We ask at which share of Sb replaced by As the formation energy of Al3GaIn2Sb6 (Cm) reaches -0.308 eV/atom within 0.010 eV/atom, and answer this with PET-OMat-S calculations in UPET. We compute this quantity only at 0, 16.7, 66.7, 83.3 and 100 %.

Starting at 16.7 %, we obtain a value of -0.155 eV/atom. The value exceeds the target. Since one run does not reveal the direction, we calculate a second point at 83.3 % and obtain -0.305 eV/atom. This result lies within the tolerance, and the search ends.